For YSc5InN7 (Cm), the biaxial strain in the (001) plane is sought at which the density equals 5.21 g/cm³ within 0.02 g/cm³. All runs use PBEsol in Quantum ESPRESSO. Runs exist for -2, -1, 0, +1 and +2 % only.

At +2 %, the starting point, the result is 5.14 g/cm³. So far the result is too low, and stretching a crystal usually lowers its density. The search therefore moves to +1 %, which gives 5.22 g/cm³. Here the result is close enough to 5.21 g/cm³ to fall within the tolerance, which ends the search. By interpolation, the setting for exactly 5.21 g/cm³ is about +1.12 %.